Crystals that contain palladium: screening by maximum atomic spin moment

Using PBE in GPAW 26.7.0, candidates from 11 crystals that contain palladium are calculated one after the other until one has a maximum atomic spin moment within 0.1 μB of 0.7 μB.

The table below collects the density of states near the Fermi level of each candidate, known from previous calculations.

```
candidate,structure,DOS within 0.2 eV of the Fermi level (states/eV per atom)
Ni3Pd,Pmmn,2.02
MnZnPd2,Pmmm,0.31
FeAuPd6,P4/mmm,0.97
FePdPt,Imm2,0.70
NiAu2Pd2Pt3,Fmm2,1.32
NiPd,P3m1,1.62
Co2NiPd,Pmm2,1.04
FeNiPdPt,Pmmm,0.84
CoPd,R-3m,1.15
Ni6Pd,R-3,1.68
MnPdPtRu,Pmmm,1.11
```

For crystals that contain palladium, past results show a higher density of states near the Fermi level usually together with a smaller maximum atomic spin moment. Candidates are picked accordingly.

The search starts with MnZnPd2, whose maximum atomic spin moment comes out at 3.8 μB. Too high. Next is NiPd, which has a higher density of states near the Fermi level (1.62 states/eV per atom), giving 0.9 μB. A linear estimate from the last two results places the target near a density of states near the Fermi level of 1.71 states/eV per atom. The closest remaining candidate is Ni6Pd (1.68 states/eV per atom), which gives 0.7 μB. That matches the target within tolerance, and the search ends with this crystal.